# Determination of the biaxial strain in the (010) plane that yields a target strain normal to the plane in ZrHf2Ti2N5 (Cm)

This section determines the biaxial strain in the (010) plane at which the strain normal to the plane of ZrHf2Ti2N5 (Cm) equals 0.696 % to within 0.100 %, using PET-OMat-S calculations in UPET 0.3.1. Calculations can be carried out only at -2.4, -1.2, +1.2 and +2.4 %.

The first run, at +2.4 %, gives −1.179 %.

The current value is too low. It is known that a crystal that is stretched in a plane usually gets thinner across it. The search therefore moves to +1.2 %, which yields −0.625 %.

A straight line through the last two runs reaches the target at about −1.7 %. The nearest available setting, −1.2 %, gives 0.656 %.

Since this is within the tolerance, the search terminates here, having required three runs.

The runs described above are listed below in the order in which they were performed.

\begin{tabular}{lr}
\hline
strain (\%) & normal strain (\%) \\
\hline
2.4 & -1.179 \\
1.2 & -0.625 \\
-1.2 & 0.656 \\
\hline
\end{tabular}